The question is at which strain along [001] under uniaxial stress the uniaxial stress of ZrNiSi2 (Pmn2_1) reaches −6.75 GPa, within 0.50 GPa. We answer it with PBE calculations in VASP. The available runs are at -3, -1.5, +1.5 and +3 % only.

At +1.5 % the result is 2.37 GPa. So far the result is too high. The physics helps here: more stretching needs more tensile stress. Following that, we run −1.5 % and obtain −3.10 GPa.

A straight line through the last two runs reaches the target at about −3.5 %. The nearest available setting is −3 %, and it gives −6.76 GPa. That is within the tolerance, so the search stops here.